Finding the biaxial strain in the (001) plane that gives Ba2ScTaO6 (P4/mmm) a chosen density

This section describes how I searched for the biaxial strain in the (001) plane at which the density of Ba2ScTaO6 (P4/mmm) equals 7.13 g/cm³ within 0.02 g/cm³, with calculations at the PBE level in VASP 6.6.1. Only -3.6, -2.4, -1.2 and 0 % can be used as settings.

Starting at 0 %, I obtain 6.92 g/cm³. The value so far is too low. Since stretching a crystal usually lowers its density, I moved to -2.4 %, which gave 7.14 g/cm³. That is close enough to the target of 7.13 g/cm³, and no further runs were needed.